For Cu3Sn (Pmmn), a density of 9.37 g/cm³ is wanted, with a tolerance of 0.01 g/cm³. The biaxial strain in the (001) plane is changed from run to run, and the density is calculated each time with r2SCAN+rVV10 in VASP. Calculations can be run only at the following settings: -2.4, -1.2, 0, +1.2 and +2.4 %.

A value of 9.31 g/cm³ is found in the first run, which is made at −1.2 %. A value that is too low has been obtained. As stretching a crystal usually lowers its density, the next run is made at −2.4 %. This run yields 9.37 g/cm³. The result is close enough to the target, 9.37 g/cm³, and no further runs are needed. In total, two runs were made.